At what biaxial strain in the (001) plane does RbCaInP2 (P-4m2) arrive at a strain normal to the plane of 0.7 %, give or take 0.1 %? The search below answers this with PBEsol calculations in VASP 6.6.1. Because runs can only be performed at -2.4, -1.2, +1.2 and +2.4 %, the question comes down to choosing among these settings.

To begin with, a run at +2.4 % gives -1.3 %. So far the result is too low. Physics offers a guide here: a crystal that is stretched in a plane usually gets thinner across it. Following that hint, the next run uses +1.2 % and yields -0.7 %. A linear estimate from the last two runs points to roughly -1.6 %, so the next run uses the nearest available setting, -1.2 %, and yields 0.7 %. This settles the question: at -1.2 % the value comes to 0.7 %, within range of 0.7 %, and it took three runs to get there.